## Screening films that contain tin for a given value of surface energy

This section searches 9 films that contain tin for one whose surface energy is 1.1 J/m², within 0.1 J/m². Each candidate is calculated in turn with SevenNet-0 in SevenNet. For each candidate, the mean nearest-neighbour distance is already known from earlier calculations and is given below.

```
candidate          crystal structure    film  mean nearest-neighbour distance (Å)
Tl2CdSnTe4(100)                I-42m   8.7 Å                                 3.00
SnPb4Se3S2(11-20)               R-3m   6.5 Å                                 2.78
Zn2GeSnAs4(100)                  I-4  14.4 Å                                 2.50
AuPtSn8(010)                    C222  11.8 Å                                 2.81
SnS2(001)                      Fd-3m   7.9 Å                                 2.54
HfSn3O8(010)                    Cmmm  10.3 Å                                 2.04
CuSn(10-10)                NiAs type   3.6 Å                                 2.58
BaAg2SnS4(010)                  I222  10.7 Å                                 2.54
GeSn2Te2Se(010)               P2_1/m   4.3 Å                                 2.80
```

Since earlier results for films that contain tin show that those with a larger mean nearest-neighbour distance mostly have a lower surface energy, the mean nearest-neighbour distance of each candidate offered a guide to where its surface energy would lie. The first candidate is GeSn2Te2Se(010), and its surface energy comes out as 0.1 J/m². With the value too low, a candidate with a smaller mean nearest-neighbour distance follows. Zn2GeSnAs4(100), whose mean nearest-neighbour distance is 2.50 Å, gives 0.5 J/m². The last two results, joined by a straight line, point to a mean nearest-neighbour distance of about 2.05 Å. Running HfSn3O8(010) (2.04 Å), the nearest remaining, gives 1.1 J/m². The crystal therefore meets the condition, and no further candidates need to be checked.